One at a time, 12 crystals of space group I-4 that contain selenium are calculated with PET-OMAD-S in UPET until one gives a maximum zone-centre phonon frequency without LO shift of 286.9 cm⁻¹ within 6.0 cm⁻¹.

The table below lists the mean nearest-neighbour distance of each candidate, known from earlier calculations.

| candidate | mean nearest-neighbour distance (Å) |
|---|---|
| AgAuHgSiSe4 | 2.43 |
| ZrZnCu2Se4 | 2.42 |
| Ga2HgSe4 | 2.46 |
| CaGa2Se4 | 2.48 |
| CdCu2SiSe4 | 2.38 |
| HfHg2Se4 | 2.56 |
| HfSnSe4 | 2.52 |
| HgAl2Se4 | 2.44 |
| Li2AlGaSe4 | 2.43 |
| AlGaAg2Se4 | 2.46 |
| Ga2CdSe4 | 2.45 |
| CaAl2Se4 | 2.47 |

For crystals of space group I-4 that contain selenium, earlier results show that a larger mean nearest-neighbour distance mostly goes with a lower maximum zone-centre phonon frequency without LO shift. This trend guides the choice of the next candidate.

1. The first candidate, CaAl2Se4, gives a maximum zone-centre phonon frequency without LO shift of 382.3 cm⁻¹.
2. Next is HfHg2Se4, whose mean nearest-neighbour distance of 2.56 Å is larger. Its result is 228.4 cm⁻¹.
3. From a straight line through the two latest points, the target lies near a mean nearest-neighbour distance of 2.53 Å. We calculate HfSnSe4, at 2.52 Å, and obtain 236.8 cm⁻¹.
4. Next is CaGa2Se4, whose mean nearest-neighbour distance of 2.48 Å is smaller. Its result is 259.2 cm⁻¹.

Combining the completed calculations with the search criterion places the mean nearest-neighbour distance of the sought crystal between 2.47 Å and 2.48 Å. None of the untested candidates lies within this window. Among the crystals computed so far, CaGa2Se4 came closest, with 259.2 cm⁻¹.